We want the biaxial strain in the (100) plane at which TiPdSi2 (P2_1/m) has a density of 5.841 g/cm³, give or take 0.010 g/cm³. I used PBEsol in GPAW 26.7.0 to find it. The settings available to me are -1.2, 0, +1.2 and +2.4 %, and nothing in between.

Starting at 0 %, I got 5.930 g/cm³. Right now the value is too high. Since stretching a crystal usually lowers its density, I moved to +2.4 %. The value there is 5.809 g/cm³. Since the target falls between 0 % and +2.4 %, I tried +1.2 %. That gives 5.869 g/cm³. I ran out of settings to try. The target of 5.841 g/cm³ is bracketed by +1.2 % and +2.4 %, which sit next to each other. Neither result is close enough. The best available is +1.2 %, at 5.869 g/cm³. Drawing a straight line between the two results, the target would fall at about +1.8 %.